Crystals of space group C222: screening by formation energy

Among 10 crystals of space group C222, one with a formation energy of -0.512 eV/atom within 0.020 eV/atom is sought. PET-OMat-S+D3(BJ) calculations in UPET 0.3.1 treat one candidate at a time. Earlier calculations give the volume per atom of each candidate, listed below.

| candidate | volume per atom (Å³) |
|---|---|
| In4CuAgAs2Te4 | 30.5 |
| Al3SbAs2 | 24.8 |
| AlGa2In2P5 | 22.2 |
| Ga2InSb3 | 30.8 |
| WMo2Si6 | 13.1 |
| Al5InSb6 | 30.0 |
| Al5InAs6 | 23.6 |
| Al5InP6 | 21.0 |
| Ga2InP3 | 21.9 |
| Ga2InN3 | 12.8 |

Among crystals of space group C222, a larger volume per atom has mostly gone with a higher formation energy in earlier results. The choice of the next candidate relies on this, within crystals of space group C222 only. Ga2InP3 comes first and gives -0.314 eV/atom. Too high: the search moves to a smaller volume per atom, choosing WMo2Si6 (13.1 Å³). The result is -0.525 eV/atom. This crystal is the one sought, and the search ends after two runs.